Which of 8 crystals that contain aluminium has a band gap of 0.678 eV, within 0.090 eV? The band gap is calculated with PBE in FLEUR MaX-R8.1, one candidate at a time. All calculations use structures relaxed earlier with PBEsol. The table gives the mean atomic mass, already known, for every candidate.

```
candidate   structure  mean atomic mass (u)
AlInAsP          Pmm2                    62
GaAlN2           R-3m                    31
AlCu3      Cu3Au type                    54
SrAlGe          P-6m2                    62
Sc5AlN6            Cm                    28
ScAl2GaN4       P-42m                    28
NbAlC2         P4/mmm                    36
GaAlSb2          P2/m                    85
```

Among crystals that contain aluminium, those with a higher mean atomic mass have mostly had a smaller band gap in earlier results, and the choice of candidates follows this.

Starting with AlCu3 gives 0.000 eV.

The result is too low, so NbAlC2 follows, with a lower mean atomic mass of 36 u. It yields 0.000 eV.

Too low, hence a lower mean atomic mass. Sc5AlN6, at 28 u, gives 0.704 eV.

This crystal meets the target 0.678 eV within the tolerance and ends the search after three runs.